The question is which biaxial strain in its plane brings the mean nearest-neighbour distance of Pb2SeS (single layer) to 2.7410 Å, within 0.0007 Å. Each run uses r2SCAN in VASP 6.6.1. Runs can be made at -1.6, -0.8, 0, +0.8 and +1.6 % and at no other settings.

A first calculation at 0 % yields 2.7335 Å. One run cannot tell which way raises the value. A run at -1.6 % gives 2.7406 Å. This is within tolerance of the target, 2.7410 Å, and the search ends after two runs.